Selecting crystals of two elements by Debye temperature

Which of 11 crystals of two elements has a Debye temperature of 338 K, within 10 K? Candidates are calculated one after another with PET-OMAD-S in UPET. Below, the mean nearest-neighbour distance of each candidate is given as found in earlier calculations.

```
candidate     structure  mean nearest-neighbour distance (Å)
LiGa              Fd-3m                               2.6649
BaSn               Cmcm                               3.2698
Al3Cu        Cu3Au type                               2.7501
Re2Si            I4/mmm                               2.5537
FeSe2              Pa-3                               2.3560
In2Au      antifluorite                               2.8315
CaZn5            P6/mmm                               2.6563
Ta3Al5             Pmmm                               2.7336
NbZn3        Cu3Au type                               2.7422
AgMo3        Cu3Au type                               2.7906
MoO3               Cmcm                               1.7753
```

Among crystals of two elements, a larger mean nearest-neighbour distance has mostly gone with a lower Debye temperature in earlier results, and the search uses this to choose.

The first candidate is BaSn, with a Debye temperature of 144 K.

With the result too low, CaZn5 is chosen for its smaller mean nearest-neighbour distance of 2.6563 Å. It returns 333 K.

With this result, the crystal sought has been found, and the search stops after two runs.